The question is which biaxial strain in the (0001) plane brings the in-plane stress of RbLaS2 (R-3m) to 0.75 GPa within 0.20 GPa. I calculate this with WC in GPAW 26.7.0. Runs were possible only at -2, -1, +1 and +2 %, so the answer is limited to these settings.

My first run is at +2 % and yields 1.65 GPa. So far the result is too high, and more stretching needs more tensile stress. I therefore tried +1 % next and got 0.84 GPa. That is close enough to the target of 0.75 GPa, and the search ends here.